To find which of 11 point defects in crystals that contain chromium reached a maximum gap near the Fermi level of 1.26 eV, within 0.03 eV, candidates were calculated singly with PBEsol in the unnamed code.

Earlier calculations had already given the change in volume per atom of each candidate, as listed below.

| candidate | crystal structure | defect | change in volume (%) |
|---|---|---|---|
| MnCr2O4 | spinel | Ge-doped, cell of 28 atoms | 0.166 |
| NaCrS2 | R-3m | Br-doped, cell of 28 atoms | 2.182 |
| NaCrSe2 | R-3m | Te-doped, cell of 28 atoms | 1.815 |
| MgMnCr4Se8 | F-43m | Co-doped, cell of 28 atoms | −1.574 |
| MgCr2O4 | I4_1/amd | F-doped, cell of 28 atoms | 1.490 |
| CrBO3 | R-3c | Sn-doped, cell of 40 atoms | 3.632 |
| Cr2O3 | R-3c | Cl-doped, cell of 40 atoms | 2.697 |
| Sr2CrClO4 | Pbcm | Se-doped, cell of 32 atoms | −0.150 |
| NaLiCr2F8 | Immm | Pb-doped, cell of 36 atoms | 6.350 |
| Li2CrO4 | Cmcm | 25% V | 0.695 |
| Rb3Cr2Cl9 | P6_3/mmc | Se-doped, cell of 28 atoms | 0.420 |

Earlier results for point defects in crystals that contain chromium showed that those with a larger change in volume per atom mostly had a larger maximum gap near the Fermi level, and this guided the choice. First came Ge-doped MnCr2O4, and its maximum gap near the Fermi level turned out to be 0.46 eV. Since the value was below the target, Sn-doped CrBO3 was tried next, with a larger change in volume per atom of 3.632 %. The result was 1.25 eV. This crystal met the target, and the search ended there.